In this example, runs with PBE in Quantum ESPRESSO 7.5 are made at different settings of pressure until the lattice parameter c of ScNbO4 (P-4m2) lies within 0.01 Å of 5.14 Å. Runs can be carried out at 0, 2, 4 and 8 GPa, and at no other setting.

At 2 GPa, the starting point, the result is 5.23 Å. The current value is too high, and pressure usually shortens the lattice parameters. Accordingly, 4 GPa is chosen next. It gives 5.19 Å.

A linear estimate gives about 6.5 GPa. The next run uses the nearest available setting, 8 GPa, and yields 5.14 Å. The result lies within the tolerance of the target value, and the search stops after three runs.